Among 13 crystals of space group P1, we look for one with a mean nearest-neighbour distance of 1.96 Å, to within 0.03 Å. Calculations use PBEsol in the unnamed plane-wave code, one candidate per run. The table below gives the known mean atomic mass of every candidate.

| candidate | mean atomic mass (u) |
|---|---|
| Al2Ga3InAs4P2 | 61.63 |
| LuScSiGeO7 | 39.33 |
| Co2Ni2SiGe3 | 60.15 |
| Cs3KTl4O4 | 109.95 |
| Zn2CdHg3Te6 | 134.21 |
| Ga6In6Sb9AsP2 | 97.50 |
| YAl6GaIn4N12 | 39.50 |
| PdPt3Te2Se2S4 | 102.75 |
| ScAlCu2SeS3 | 46.77 |
| AlGa3InBP6 | 45.64 |
| Ge4Sn2TeSe5 | 87.53 |
| Si8GeSn3 | 54.45 |
| MgZn3Si4N8 | 27.80 |

We choose candidates with one rule in mind: in earlier results for crystals of space group P1, those with a higher mean atomic mass mostly had a larger mean nearest-neighbour distance.

The calculation for Zn2CdHg3Te6, our first candidate, gives a mean nearest-neighbour distance of 2.69 Å. That result is too high, so a crystal with a lower mean atomic mass comes next: Si8GeSn3, whose mean atomic mass is 54.45 u. It gives 2.41 Å. The last value is too high. A lower mean atomic mass points to MgZn3Si4N8, at 27.80 u, which gives 1.82 Å. Drawing a straight line through the two latest results gives a mean atomic mass of about 34.12 u. We take LuScSiGeO7, at 39.33 u the closest of those left, and get 1.76 Å. This step, to LuScSiGeO7, went against the expected trend and away from the target. So the mean atomic mass is only part of the picture, and the search continues. Because the result is too low, AlGa3InBP6 is calculated next. Its mean atomic mass of 45.64 u is higher, and it yields 2.21 Å. The value is above the target. A lower mean atomic mass is therefore sought, and YAl6GaIn4N12 (39.50 u) is calculated next, giving 1.95 Å. This crystal meets the target, and the search ends after six runs.